### A crystal with a given ionisation energy among films with (10-10) faces

We search 13 films with (10-10) faces for an ionisation energy of 5.53 eV, allowing 0.08 eV. One candidate at a time is calculated with LDA in CP2K. The crystal structures had been relaxed with r2SCAN before these calculations.

Previous calculations supply the band gap for all candidates. They are collected in the following table.

\begin{tabular}{lrrr}
\hline
candidate & crystal structure & film & band gap (eV) \\
\hline
InSb(10-10) & wurtzite & 15.9 Å & 0.3 \\
ZnTe(10-10) & P6\_3mc & 3.7 Å & 1.9 \\
AlGaInAs3(10-10) & P6\_3mc & 3.5 Å & 1.5 \\
MgTe(10-10) & wurtzite & 11.9 Å & 2.3 \\
MgO(10-10) & wurtzite & 14.3 Å & 2.6 \\
Cs2ScCoBr6(10-10) & P-3m1 & 19.7 Å & 0.6 \\
Al2GaB3N6(10-10) & P31m & 4.3 Å & 1.8 \\
Mg3Se2S(10-10) & P-3m1 & 13.1 Å & 0.6 \\
SiC(10-10) & P6\_3mc & 10.7 Å, H-capped & 2.6 \\
Ge3Sn(10-10) & P-3m1 & 14.4 Å, H-capped & 0.2 \\
MgS(10-10) & P6\_3mc & 3.5 Å & 1.0 \\
Cs2MgCdBr6(10-10) & P-3m1 & 13.1 Å & 3.2 \\
Al5GaN6(10-10) & P31m & 4.7 Å & 2.0 \\
\hline
\end{tabular}

The choice of candidate rests on a trend from earlier results for films with (10-10) faces. Those with a larger band gap mostly show a higher ionisation energy.

The first candidate is InSb(10-10), with an ionisation energy of 4.67 eV. The value falls short of the target. A crystal with a larger band gap is next, AlGaInAs3(10-10) with 1.5 eV, and it gives 5.25 eV. The linear estimate from the last two results places the target near a band gap of 2.1 eV. The closest candidate left is Al5GaN6(10-10) (2.0 eV), which yields 5.56 eV. This crystal is the one sought, and the search ends.